The task is to find a biaxial strain in the (0001) plane for W2Mo2TeSe7 (P3m1). At that biaxial strain in the (0001) plane, the density should be 8.808 g/cm³, within 0.020 g/cm³. Calculations with GFN1-xTB in tblite 0.8.0 answer this. The settings at which a calculation may be performed are restricted to 0, +1, +2 and +3 %.

The search begins at 0 %. There the value is 8.948 g/cm³. So far the result was too high. It is known that stretching a crystal usually lowers its density. That pointed to +1 % as the next setting. The run gave 8.798 g/cm³.

The target is 8.808 g/cm³, and this is within the tolerance. We stop here. Between the runs, the value 8.808 g/cm³ is reached at roughly +0.93 %. This comes from interpolation.